The strain along [111] under uniaxial stress at which the mean nearest-neighbour distance of Zr3Cu (Cu3Au type) comes to 2.982 Å, within 0.001 Å, is sought. Calculations were performed with PBEsol in VASP 6.6.1. No settings other than -1.5, -1, -0.5 and 0 % were considered in the calculations.

The value obtained in the first run, at 0 %, is 3.006 Å.

The next run used -1 %, which gave 2.990 Å. This setting was chosen on the side indicated by physics, since stretching a crystal usually moves its atoms apart and the preceding value was too high.

A straight line through the last two runs reaches the target at about -1.50 %. The nearest available setting is -1.5 %, which gives 2.982 Å.

This value lies within the tolerance, so the search was concluded after three runs.